### On the choice of biaxial strain in its plane for a given minimum direct gap of WMoO6 (single layer)

The aim is to find the biaxial strain in its plane at which the minimum direct gap of WMoO6 (single layer) reaches 2.337 eV, within 0.020 eV. This is determined by a series of PBEsol calculations in VASP. Within this study, a crystal can be evaluated at -1.5, -0.75, 0, +0.75 and +1.5 % only.

A first calculation is made at 0 % and returns 2.122 eV. As the result falls short of the target and its dependence on the setting is not yet known, a second point is taken at -0.75 %, which gives 2.001 eV. The last two results, joined by a straight line, point to about +1.33 %. Calculation at the nearest available setting, +1.5 %, returns 2.346 eV. The target of 2.337 eV is thereby met within the tolerance, and the search stops here.

For reference, all runs discussed so far are collected below, in chronological order.

| strain (%) | minimum direct gap (eV) |
|---|---|
| 0 | 2.122 |
| -0.75 | 2.001 |
| 1.5 | 2.346 |